## Tuning the volume per atom of Cu3Ag3Sn2 (Pm) by strain along [001] under uniaxial stress

Task: find the strain along [001] under uniaxial stress at which Cu3Ag3Sn2 (Pm) has a volume per atom of 16.49 Å³ (tolerance 0.01 Å³). Calculations are run with r2SCAN in VASP 6.6.1. The available settings are limited to -1, 0, +1 and +2 %.

The first run is made at 0 %. Result: 16.53 Å³. Result so far: too high. It is known that stretching a crystal usually gives it more volume. Accordingly, −1 % was run next and gave 16.49 Å³. The result lies within the tolerance of the target, so the search was ended after two runs.